One at a time, 12 crystals that contain gallium are examined with PET-OMat-S in UPET to find a crystal whose Young's modulus comes to 90 GPa, within 7 GPa.

The following table gives the volume per atom for every candidate, taken from earlier calculations.

| candidate | volume per atom (Å³) |
|---|---|
| Ga2PtRu (P4/mmm) | 14.47 |
| GaIn7Sb7P (Cm) | 34.24 |
| MgGa2Se4 (I-42m) | 26.11 |
| GaN (wurtzite) | 11.75 |
| Al2Ga4As3P3 (Pm) | 22.23 |
| MgGaInSnN4 (Pm) | 14.07 |
| AlGa3Sb2P2 (Cm) | 25.22 |
| GaCo3SnS2 (R-3m) | 14.87 |
| TaGaSi (P3_212) | 15.74 |
| Ta2GaFe3 (P6_3/mmc) | 13.58 |
| AlGa2Cd3As3Se3 (Cm) | 26.50 |
| MgMn6Ga3As3 (P-6m2) | 14.34 |

In crystals that contain gallium, as earlier calculations show, a larger volume per atom mostly coincides with a lower Young's modulus. The search takes this tendency as its guide.

1. The first candidate is MgGaInSnN4, whose Young's modulus comes out as 175 GPa.
2. Since the value is too high, the next candidate should have a larger volume per atom. Al2Ga4As3P3, with 22.23 Å³, gives 107 GPa.
3. A linear estimate from the last two results gives a volume per atom of about 24.27 Å³. AlGa3Sb2P2 is nearest among those left. Its volume per atom is 25.22 Å³, and it gives 88 GPa.

This crystal is therefore the one sought, and the search ends here.